At which share of B replaced by Al does the electron affinity of BN (single layer) come to 1.278 eV, within 0.060 eV? Calculations with HSE06@PBE, performed in GPAW, are used to answer this. The crystal structures used here had previously been relaxed with PBE. Calculations are available only at the following settings: 0, 25, 50, 75 and 100 %.

The starting point is 0 %. The result there is 0.986 eV. The first run, at the extreme setting, fell short of the target. The search is thus confined to one side, and the next run, at 25 %, gives 1.290 eV.

This satisfies the tolerance, and the search is concluded. If interpolated between the runs, exactly 1.278 eV would correspond to approximately 24.0 %.